Calculations with PBE in FLEUR MaX-R8.1 are used to search 10 crystals that contain platinum for a maximum atomic spin moment of 2.9 μB, within 0.1 μB. One candidate is calculated at a time. The geometries were taken from an earlier relaxation with PBEsol.

Values of the density of states near the Fermi level from earlier calculations are available for all candidates and are tabulated below.

\begin{tabular}{lr}
\hline
candidate & DOS within 0.2 eV of the Fermi level (states/eV per atom) \\
\hline
NiPt (P-3m1) & 1.865 \\
FeCoNiPt (Pmmm) & 0.674 \\
NiPt (R-3m) & 1.426 \\
MnFeNi5Pt (Pmmm) & 0.705 \\
Co2Ni2PdPt3 (P4mm) & 1.238 \\
Co3Cu3Pt2 (P-4m2) & 1.093 \\
Mn2FeCu4Pt (Pmm2) & 0.568 \\
Fe2CoPt (P-6m2) & 1.145 \\
Mn2FePt (F-43m) & 1.117 \\
FePt3 (Cu3Au type) & 1.097 \\
\hline
\end{tabular}

For crystals that contain platinum, earlier results indicate that the maximum atomic spin moment is mostly smaller where the density of states near the Fermi level is higher. This trend is used to select the next candidate. For NiPt (R-3m), the first candidate, the calculated maximum atomic spin moment is 0.8 μB. To raise the result, the next crystal has a lower density of states near the Fermi level: FeCoNiPt, at 0.674 states/eV per atom. Its calculation gives 2.9 μB. The search is therefore complete, with this crystal as the result after two runs.